At what pressure does the lattice parameter c of La2ScTiO6 (P4/mmm) reach 7.966 Å, to within 0.006 Å? This is answered with a series of PET-OMat-S calculations in UPET. Only the settings 0, 2, 4 and 8 GPa are available for runs in this workflow.

At 2 GPa, the initial run yields 7.978 Å. At this point the result is too high. It is known that pressure usually shortens the lattice parameters, so the search moves to 8 GPa, obtaining 7.897 Å. With the target bracketed by 2 GPa and 8 GPa, the search continues at 4 GPa. The result is 7.950 Å. No setting meets the tolerance. The target of 7.966 Å lies between the results for the neighbouring settings 2 GPa and 4 GPa, but neither is close enough. The nearer is 2 GPa, at 7.978 Å. A straight line between the two results reaches the target at about 2.9 GPa.

The following table records each of the runs in turn, from first to last.

| pressure (GPa) | c (Å) |
|---|---|
| 2 | 7.978 |
| 8 | 7.897 |
| 4 | 7.950 |